This search concerned the strain along [0001] under uniaxial stress needed for ZnS (P6_3mc) to reach a band gap of 3.188 eV, within 0.004 eV. The band gap was calculated with HSE06@PBE, using GPAW. These calculations were based on structures that had earlier been relaxed with PBE. Runs were possible at -4.5, -3, -1.5 and 0 % and at no intermediate or further settings.

Starting at -1.5 %, the first result was 3.176 eV. The value was too low. Since one run alone did not show which way to go, a second run followed at 0 %, giving 3.187 eV. This was within the tolerance, and the search ended there.